Here is a search problem. For SnBiSbS4 (I-4m2), at which pressure does the mean nearest-neighbour distance come to 2.776 Å within 0.001 Å? The runs use optB88-vdW in CP2K. For this exercise, a calculation can be done at 0, 1, 2 and 3 GPa, but not in between or beyond these values.

Run one is at 0 GPa and yields 2.804 Å. The value so far is too high. Since pressure usually brings the atoms closer together, the next setting should be 1 GPa. It gives 2.796 Å.

The last two runs define a straight line that meets the target at around 3.5 GPa. At 3 GPa, the closest setting, we get 2.776 Å. That is within the tolerance of the target, so no further runs are needed.